At what biaxial strain in the (0001) plane does BaZrSi3O9 (P-6c2) reach a band gap of 4.984 eV, to within 0.010 eV? Calculations with PBE in VASP can settle this. Only the following settings are available for the runs: -4.5, -3, -1.5 and 0 %.

A first calculation at 0 % comes out at 4.747 eV.

Since the opening run sat at an extreme of the available settings and fell short, there is only one direction left to go. The next choice is therefore −1.5 %, which gives 4.889 eV.

A linear estimate from the last two runs says about −2.5 %. So the next run is at −3 %, the nearest available, giving 4.953 eV.

Right direction, not far enough yet. The run at −4.5 % gives 4.978 eV.

That meets the target within the tolerance, and the search ends here.